I want to find which of 9 crystals that contain germanium has a minimum direct gap of 6.177 eV, within 0.200 eV. I calculate the minimum direct gap one candidate at a time with HSEsol in VASP 6.6.1. The geometries come from an earlier relaxation with r2SCAN. For each candidate the table gives the known mean atomic mass.

| candidate | mean atomic mass (u) |
|---|---|
| Hf2TiGeO8 (Cm) | 50 |
| SiGe3 (P-6m2) | 61 |
| La2SiGeO7 (Cm) | 45 |
| Mg2TiGeO6 (R3) | 27 |
| In2SiGeO7 (Cm) | 40 |
| CdGeP2 (I-42d) | 62 |
| ZrHfGeO6 (P3m1) | 49 |
| KGe2BiO6 (I-42m) | 49 |
| Sc2SiGeO7 (Cm) | 28 |

The choice is guided by earlier results for crystals that contain germanium, where a higher mean atomic mass has mostly come with a smaller minimum direct gap.

The first run, on CdGeP2, gives 1.601 eV.

That is too low, so I take a crystal with a lower mean atomic mass: In2SiGeO7, with 40 u. It gives 4.215 eV.

Too low, so I move to a lower mean atomic mass and pick Sc2SiGeO7 (28 u). The result is 6.557 eV.

I am closing this search without a match. From the results so far and the rule that guided the search, the crystal I am looking for should have a mean atomic mass between 28 u and 40 u, but none of the untried candidates falls in that range. The closest result was that of Sc2SiGeO7, at 6.557 eV.